Which of 12 crystals with the wurtzite structure has an elastic constant C13 of 92.81 GPa, to within 3.00 GPa? To find out, the elastic constant C13 is calculated for one candidate at a time with PBEsol in VASP.

Previous calculations supply the mean nearest-neighbour distance of all the candidates, gathered in the table below.

| candidate | mean nearest-neighbour distance (Å) |
|---|---|
| WC | 1.97 |
| ZnS | 2.32 |
| ZnTe | 2.63 |
| MgS | 2.44 |
| MgSe | 2.57 |
| MgTe | 2.79 |
| GaP | 2.35 |
| MgO | 1.97 |
| CuBr | 2.41 |
| CdO | 2.19 |
| AlSb | 2.67 |
| GeC | 1.97 |

Previous results for crystals with the wurtzite structure suggest a useful rule: where the mean nearest-neighbour distance is larger, the elastic constant C13 is mostly lower. The search makes use of this. First up is WC: its elastic constant C13 comes out at 234.73 GPa. To bring the value down, the next choice has a larger mean nearest-neighbour distance: AlSb, at 2.67 Å, giving 27.30 GPa. A straight line through the last two points suggests a mean nearest-neighbour distance near 2.45 Å. Of those left, MgS (2.44 Å) comes closest, and yields 44.31 GPa. Since the value is below the target, a crystal with a smaller mean nearest-neighbour distance comes next. CdO, whose mean nearest-neighbour distance is 2.19 Å, yields 90.76 GPa. This is the crystal being sought, so the search ends here.